**Finding the wanted bulk modulus among crystals that contain aluminium**

You want to know which of 10 crystals that contain aluminium comes to a bulk modulus of 118 GPa, give or take 4 GPa. I work through them one at a time with r2SCAN in the unnamed code.

Earlier calculations give the formation energy for each candidate, listed below.

\begin{tabular}{lrr}
\hline
candidate & structure & formation energy (eV/atom) \\
\hline
Al5Co & P2/m & -0.1025 \\
YAlO3 & Imma & -3.6227 \\
Al2RhIr & P4/mmm & -1.1063 \\
Al2Ni3Pt3 & Fmmm & -0.6362 \\
AlCuRh2 & Pmm2 & -0.4243 \\
ZnAlGaO4 & Imma & -2.4472 \\
TiAlAg & I4mm & -0.2163 \\
Ti3Al2Mo3 & R32 & -0.2896 \\
TiAlIr & I4mm & -0.8026 \\
Sc2AlCo & P4/mmm & -0.4576 \\
\hline
\end{tabular}

I let earlier results for crystals that contain aluminium guide the choice. In those, the bulk modulus is mostly lower where the formation energy is higher.

1. My first calculation is for TiAlIr and gives 179 GPa.
2. Too high, so I move to a higher formation energy. Al5Co has -0.1025 eV/atom and comes out at 119 GPa.

That is within the tolerance, so this is the crystal the search was for.